We seek the biaxial strain in the (0001) plane at which the density of WMoSiC (P3m1) reaches 10.498 g/cm³ within 0.030 g/cm³, using calculations with PBEsol in Quantum ESPRESSO 7.5. Runs exist for -2, -1, 0, +1 and +2 % and for no other setting.

The first run, at 0 %, gives 10.766 g/cm³.

The result is too high. It is known that stretching a crystal usually lowers its density, which points to +2 %. The run at +2 % gives 10.489 g/cm³.

The result matches the target of 10.498 g/cm³ within tolerance, and no further runs are needed.

Exactly 10.498 g/cm³ corresponds, by interpolation between runs, to about +1.94 %.